Of 8 crystals that contain indium, which reaches an effective hole mass of 1.370 mₑ (tolerance 0.070 mₑ)? Each candidate is calculated in turn with MS2 in GPAW 26.7.0. The crystal structures were relaxed beforehand with r2SCAN.

Candidates and their band gap from prior calculations:

| candidate | band gap (eV) |
|---|---|
| AlInAg2Te4 (I-4) | 0.9 |
| Sc2GaInO6 (R3) | 3.5 |
| LiInO2 (I4_1/amd) | 2.1 |
| Sc2GaInS6 (R3) | 2.0 |
| ScInO3 (R32) | 3.1 |
| AlGaIn2O6 (Cm) | 1.6 |
| AlIn2As3 (Pm) | 0.7 |
| Sc2GaInSe6 (R3) | 1.3 |

Guide for the search: in crystals that contain indium, earlier results pair a larger band gap mostly with a larger effective hole mass. Starting with Sc2GaInO6, the effective hole mass comes out as 2.043 mₑ. Since the value is above the target, ScInO3 follows, with its smaller band gap of 3.1 eV. It gives 1.386 mₑ. This crystal meets the target within tolerance, found after two runs. End of search.